Calculations with r2SCAN+rVV10 in VASP were used to find at which biaxial strain in the (0001) plane the strain normal to the plane of AlN (wurtzite) came to −0.557 %, within 0.100 %. Calculations could be carried out only at -2, -1, +1 and +2 %.

The first run, at −1 %, gave 0.545 %. The value so far was too high. Since a crystal that is stretched in a plane usually gets thinner across it, the next run used +2 %, which gave −1.178 %. From the last two runs, a linear estimate placed the target at roughly +0.9 %. The nearest setting available was +1 %, which gave −0.571 %. This met the tolerance, and the search stopped after three runs.